This search looks for the biaxial strain in the (0001) plane at which the density of LuSi2 (P6/mmm) comes to 6.91 g/cm³, within 0.01 g/cm³, using PBE in CP2K 2026.2. The available runs cover 0, +0.5, +1 and +1.5 % and no other settings.

At 0 %, the first calculation yields 7.00 g/cm³. The value so far is too high. Since stretching a crystal usually lowers its density, the search moves to +0.5 %, which gives 6.96 g/cm³. A linear estimate from the last two runs puts the target near +1.12 %. We run at +1 %, the closest available setting, and obtain 6.91 g/cm³. The target of 6.91 g/cm³ is met within the tolerance, so no further run is needed.